Our goal was an in-plane stress of 10.5 GPa, within 1.0 GPa, for LiAlO2 (R-3m). The question was which biaxial strain in the (0001) plane gave this, and we found out by calculation with PBE in the unnamed code. We could only run calculations at -2.4, -1.2, +1.2 and +2.4 %, so we limited the search to these settings.

As a starting point we chose +1.2 %. The result was 5.4 GPa. We were too low at this stage. Since more stretching needs more tensile stress, we moved to +2.4 %, on the side that should correct this. That run gave 10.3 GPa. That result fell within the tolerance of the target, and we ended the search after two runs.